## Finding a crystal with a chosen elastic constant C33 among crystals that contain copper

Among 13 crystals that contain copper, one with an elastic constant C33 of 166.0 GPa is wanted, to within 4.0 GPa. The elastic constant C33 is obtained for each candidate in turn with EAM, using LAMMPS 22 Jul 2025. Values of the mean nearest-neighbour distance for all candidates, obtained in earlier calculations, are collected in the table below.

\begin{tabular}{lrr}
\hline
candidate & structure & mean nearest-neighbour distance (Å) \\
\hline
FeCu3 & P4/mmm & 2.550 \\
Al2CuAg2 & R3m & 2.759 \\
CoNi2Cu & I-4m2 & 2.509 \\
Co2Cu & I4/mmm & 2.499 \\
NiCu2Pt & R3m & 2.541 \\
Co2CuAg & P4mm & 2.540 \\
Cu2AgAu & P4/mmm & 2.700 \\
NiCuMo & P3m1 & 2.600 \\
CoNiCu3Pt & P3m1 & 2.523 \\
CoNi3Cu8Ag4 & P3m1 & 2.569 \\
CoCu2Pt & R3m & 2.554 \\
CoCu & R-3m & 2.523 \\
Ti2Cu2Ag & R3m & 2.731 \\
\hline
\end{tabular}

Previous work on crystals that contain copper shows that a larger mean nearest-neighbour distance usually goes with a lower elastic constant C33. Within crystals that contain copper, this serves as a guide when choosing which candidate to calculate.

The first candidate is Co2Cu, with an elastic constant C33 of 195.5 GPa. Since the result exceeds the target, CoCu2Pt is chosen next for its larger mean nearest-neighbour distance of 2.554 Å. Its value is 239.8 GPa. The result for CoCu2Pt moved away from the target, against the rule of thumb, so mean nearest-neighbour distance is not all that counts. The search continues. Since the result exceeds the target, Cu2AgAu is chosen next for its larger mean nearest-neighbour distance of 2.700 Å. Its value is 122.1 GPa. This is too low, so the next candidate has a smaller mean nearest-neighbour distance: NiCuMo, with 2.600 Å. It gives 169.1 GPa. The search therefore ends here, after four runs, with this crystal as the answer.